At what strain along [100] under uniaxial stress does the volume per atom of ScAlO3 (Cm) reach 10.513 Å³, within 0.006 Å³? Calculations with rigid-ion Morse in LAMMPS answer this. The choice of setting is limited to -2.4, -1.6, -0.8 and 0 %.

A first calculation at 0 % gives 10.596 Å³. Current value: too high. Because stretching a crystal usually gives it more volume, we move to -1.6 %. Result: 10.517 Å³. That is within the tolerance, so no further run is needed. Total: two runs.